Among 15 crystals of space group R3m, which one comes to a maximum zone-centre phonon frequency without LO shift of 236.5 cm⁻¹, within 20.0 cm⁻¹? To find out, r2SCAN calculations are run in the unnamed code, one crystal at a time. Each candidate's mean atomic mass is known beforehand:

| candidate | mean atomic mass (u) |
|---|---|
| Be3CdSeS3 | 39 |
| Zn2CdHgS4 | 72 |
| Ga2In5N7 | 58 |
| GaIn6As7 | 92 |
| Hg5TeSeS3 | 131 |
| Cd2SbCl | 96 |
| Mg5Te2S3 | 47 |
| HfPbO3 | 87 |
| NbSiC2 | 36 |
| SiGe | 50 |
| Al7Sb6As | 71 |
| WMoGe | 117 |
| LiInTe2 | 94 |
| V2MnCoBi2 | 106 |
| AlGa3InAs5 | 73 |

For crystals of space group R3m, earlier results suggest that mean atomic mass and maximum zone-centre phonon frequency without LO shift move in opposite directions: a higher mean atomic mass usually means a lower maximum zone-centre phonon frequency without LO shift. This is how the candidates are chosen.

1. For NbSiC2, the first candidate, the result is 709.5 cm⁻¹.
2. Above the target. Next is WMoGe, with a mean atomic mass of 117 u, which is higher. The calculation gives 240.4 cm⁻¹.

So this crystal meets the target 236.5 cm⁻¹, and no further candidates need to be checked.